Biaxial strain in the (0001) plane needed for a given density in CoNiMo2P2 (P-62m)

Target for CoNiMo2P2 (P-62m): density of 8.61 g/cm³, tolerance 0.01 g/cm³. The setting varied is biaxial strain in the (0001) plane. Calculations use MACE-MPA-0 in MACE. The available settings are -1, -0.5, 0, +0.5 and +1 %, and no others can be run.

The starting run, at 0 %, yields 8.64 g/cm³. As stretching a crystal usually lowers its density, a value that is too high calls for a step toward +0.5 %. That run gives 8.61 g/cm³. This result is close enough to 8.61 g/cm³, and the search ends.